**Strain along [001] under uniaxial stress required for a target density in HfSeS (P2_1/m)**

The aim is the strain along [001] under uniaxial stress at which HfSeS (P2_1/m) has a density of 6.91 g/cm³, within 0.01 g/cm³. Runs with SevenNet-l3i5+D3(BJ) in SevenNet are used to find it. Runs are available only at -1.6, -0.8, 0, +0.8 and +1.6 %.

At +1.6 %, the first result is 6.88 g/cm³. It is known that stretching a crystal usually lowers its density. The value so far being too low, 0 % was chosen next and gave 6.94 g/cm³. A linear estimate points to roughly +0.80 %, so the next run is at the nearest setting, +0.8 %. It gives 6.91 g/cm³. This meets the target of 6.91 g/cm³ within the tolerance, and the search stops after three runs.

The following table gives every run described above, in order of execution.

| strain (%) | density (g/cm³) |
|---|---|
| 1.6 | 6.88 |
| 0 | 6.94 |
| 0.8 | 6.91 |